## Selection by bulk modulus among crystals that contain phosphorus

Target for this search: a bulk modulus of 194.9 GPa, within 4.0 GPa, among 11 crystals that contain phosphorus. The candidates are calculated one by one with PBE+D3(BJ) in VASP 6.6.1.

The mean nearest-neighbour distance of each candidate is known from earlier calculations and is listed below.

```json
[
  {"candidate": "B2PN", "structure": "Cm", "mean nearest-neighbour distance (Å)": 1.611},
  {"candidate": "AlBP2", "structure": "P-6m2", "mean nearest-neighbour distance (Å)": 2.096},
  {"candidate": "HfPI", "structure": "P3m1", "mean nearest-neighbour distance (Å)": 2.675},
  {"candidate": "In2PBr", "structure": "R3m", "mean nearest-neighbour distance (Å)": 2.713},
  {"candidate": "ScNbP2I2", "structure": "Pm", "mean nearest-neighbour distance (Å)": 2.583},
  {"candidate": "TaPF8", "structure": "Cmmm", "mean nearest-neighbour distance (Å)": 1.847},
  {"candidate": "InBPN", "structure": "R3m", "mean nearest-neighbour distance (Å)": 1.812},
  {"candidate": "AlPN2", "structure": "P-6m2", "mean nearest-neighbour distance (Å)": 1.814},
  {"candidate": "Sb2AsPO8", "structure": "Pm", "mean nearest-neighbour distance (Å)": 1.699},
  {"candidate": "CuAsPCl", "structure": "P3m1", "mean nearest-neighbour distance (Å)": 2.461},
  {"candidate": "NbInP2Br2", "structure": "Pm", "mean nearest-neighbour distance (Å)": 2.532}
]
```

Among crystals that contain phosphorus, a larger mean nearest-neighbour distance has in earlier results mostly gone with a lower bulk modulus, and the selection is made accordingly. First, AlPN2 was calculated, giving 101.4 GPa. The value lies below the target. The next calculation was for B2PN, which has a smaller mean nearest-neighbour distance (1.611 Å), and the result was 193.0 GPa. The result matches the target of 194.9 GPa, so this is the crystal that was looked for. The search took two runs.